## Matching a target lattice parameter c in Mo4Se7S (Cm) through the pressure

At what pressure does Mo4Se7S (Cm) get a lattice parameter c of 5.650 Å, within 0.004 Å? Calculations with PBE+D3(BJ) in VASP answer that. Runs were only possible at 0, 1, 2, 3 and 4 GPa, so the answer is limited to those points.

I began at 3 GPa and got 5.592 Å. Here the physics helps: pressure usually shortens the lattice parameters. With the current value too low, the search moves to 2 GPa, giving 5.609 Å.

Drawing a straight line through the last two points puts the target near -0.4 GPa. At 0 GPa, the closest setting available, the result is 5.647 Å. Close enough: the result is within tolerance, and three runs were needed in total.

Below is each run mentioned above, listed in the order it was made.

| pressure (GPa) | c (Å) |
|---|---|
| 3 | 5.592 |
| 2 | 5.609 |
| 0 | 5.647 |